The task is to locate the pressure at which BeSe (zinc blende) reaches an entropy at 298 K of 20.04 J/(K·mol of atoms), with a tolerance of 0.09 J/(K·mol of atoms). Calculations were done with PET-OMAD-S in UPET. Runs are available only at 0, 4, 8 and 12 GPa.

First, at 0 GPa: 21.90 J/(K·mol of atoms). The first run used the setting at one end of the range, and its value came out too high. Only settings on one side remain, so 8 GPa is next. It gives 20.55 J/(K·mol of atoms). The next setting comes from a straight line through the last two runs, which hits the target at roughly 11.0 GPa. Nearest available is 12 GPa, with 20.09 J/(K·mol of atoms). That is within tolerance of the target, so the search stops here.